The volume per atom of ZrTiInN (P-6m2) was calculated with VASP 6.6.1 at the PBE level for several values of the biaxial strain in the (0001) plane, until a value of 15.950 Å³ was reached within 0.020 Å³. The available settings are restricted to -2.25, -1.5, -0.75 and 0 %.

At 0 %, a value of 16.114 Å³ was obtained.

The value obtained so far was too high. Since stretching a crystal usually gives it more volume, the search moved to -0.75 %, which gave 15.964 Å³.

This is within the tolerance, and the search was therefore ended.